At which biaxial strain in the (001) plane does the strain normal to the plane of Ti2CdPb (Pmmm) reach -0.698 %, within 0.100 %? This section answers the question with PET-OMAD-S calculations in UPET. The runs can only be made at the following settings: -1.5, -0.75, +0.75 and +1.5 %.

We start at -0.75 %. This gives 0.679 %. At this point the value is too high. It is known that a crystal that is stretched in a plane usually gets thinner across it, so the search moves to +1.5 %. The result there is -1.374 %.

From the last two runs, a linear estimate gives about +0.76 %. The run at +0.75 %, the nearest setting available, yields -0.718 %. This meets the tolerance, and the search finishes.